The task is to find which of 12 crystals that contain tin has a mean nearest-neighbour distance of 2.81 Å, within 0.04 Å. The mean nearest-neighbour distance is calculated with PBEsol in VASP, one candidate at a time.

For every candidate the mean atomic mass is already known, and the table below lists it.

```json
[
  {"candidate": "SnO2", "structure": "Pbcn", "mean atomic mass (u)": 50.24},
  {"candidate": "CdSn3Te4", "structure": "P4/mmm", "mean atomic mass (u)": 122.37},
  {"candidate": "AuPdSn4Bi4", "structure": "C2", "mean atomic mass (u)": 161.41},
  {"candidate": "CaLiNbSnO6", "structure": "F-43m", "mean atomic mass (u)": 35.46},
  {"candidate": "MgAl4SnO8", "structure": "C2/m", "mean atomic mass (u)": 27.07},
  {"candidate": "NbSn2BiO6", "structure": "P4/mmm", "mean atomic mass (u)": 63.53},
  {"candidate": "CaSn2PbO6", "structure": "Pmm2", "mean atomic mass (u)": 58.07},
  {"candidate": "MnNi6Sn", "structure": "P4/mmm", "mean atomic mass (u)": 65.73},
  {"candidate": "HfTiSiSnO8", "structure": "Pmmm", "mean atomic mass (u)": 41.76},
  {"candidate": "Sn3P2", "structure": "Pn-3m", "mean atomic mass (u)": 83.62},
  {"candidate": "Zn4SiSn3P8", "structure": "C2", "mean atomic mass (u)": 55.85},
  {"candidate": "Cu2SiSnO6", "structure": "R3", "mean atomic mass (u)": 36.99}
]
```

Within crystals that contain tin, earlier results show a higher mean atomic mass mostly paired with a larger mean nearest-neighbour distance, and this is what guides the choice here. Starting with Cu2SiSnO6, we find a mean nearest-neighbour distance of 1.88 Å. This is too low, so the next candidate should have a higher mean atomic mass: CdSn3Te4, with a mean atomic mass of 122.37 u. It gives 3.07 Å. The result lies above the target. We therefore turn to a crystal with a lower mean atomic mass, namely Sn3P2 (83.62 u), and obtain 2.82 Å. The result meets the target of 2.81 Å within the tolerance, and this crystal is the one sought.